For Co2NiGe6 (P-3m1), the lattice parameter a should reach 3.894 Å, within 0.005 Å. The pressure needed is found with LDA in GPAW. Calculations are available only at 0, 3, 6, 9 and 12 GPa.

The first result, at 0 GPa, is 3.943 Å. 6 GPa comes next and gives 3.892 Å. It was chosen because the value so far is too high and pressure usually shortens the lattice parameters. The search therefore ends, since the result is within the tolerance.